Crystals of four elements: selecting by mean nearest-neighbour distance

Which of these 9 crystals of four elements has a mean nearest-neighbour distance of 2.114 Å, within 0.010 Å? Each candidate is calculated in turn, with SevenNet-l3i5 in SevenNet 0.13.0. Candidates and their known mean atomic mass:

| candidate | mean atomic mass (u) |
|---|---|
| Mg3Zn4Se4S3 (Imm2) | 53.32 |
| BaTiGaIr (F-43m) | 111.78 |
| Mg2CuGeO4 (R3m) | 31.10 |
| Mn3Ni3BiP2 (P-6) | 67.98 |
| V4Co4Si3Ge (P-43m) | 49.70 |
| Ti4VCN4 (R3m) | 31.04 |
| HfTaNbC3 (I4mm) | 81.40 |
| Na8NbGaO8 (C2/m) | 26.36 |
| NaLaSn2O6 (Amm2) | 49.53 |

Earlier results for crystals of four elements show a trend. Those with a higher mean atomic mass mostly have a larger mean nearest-neighbour distance. This guides the choice.

1. The first candidate is Na8NbGaO8. Its mean nearest-neighbour distance comes out at 2.090 Å.
2. The last result is too low. So a crystal with a higher mean atomic mass is next: Ti4VCN4, with 31.04 u. It gives 2.110 Å.

The result is within the tolerance. The search ends with this crystal.